Objective: the biaxial strain in the (0001) plane at which ZrVN2 (P3m1) has a density of 6.68 g/cm³, to within 0.02 g/cm³. Method: r2SCAN as implemented in VASP. Calculations are available only at the following settings: -1, 0, +1 and +2 %.

The search starts at -1 %, giving 6.86 g/cm³. The current value is too high. Since stretching a crystal usually lowers its density, the next run uses +1 % and gives 6.71 g/cm³. The last step moved toward the target but not far enough. The next run, at +2 %, gives 6.63 g/cm³. No available setting reproduces 6.68 g/cm³ within the tolerance. The results for +1 % and +2 %, which are neighbours, lie on either side of it. Of the two, +1 % is closer, at 6.71 g/cm³. A linear estimate between them gives about +1.4 %.